In this section, the shear strain between [0001] and [11-20] was sought at which the minimum direct gap of GaP (wurtzite) reached 1.254 eV to within 0.005 eV. The runs were made with revPBE in VASP 6.6.1. No settings other than 0, +1.8, +3.6 and +5.4 % could be used for the runs.

At +5.4 %, the first calculation yielded 1.213 eV. The opening run sat at the limit of the available settings and fell short of the target. With every remaining setting lying on one side, +3.6 % followed and gave 1.255 eV.

This lay within the tolerance of the target, and the search ended there after two runs. By interpolation between the runs, exactly 1.254 eV corresponded to about +3.64 %.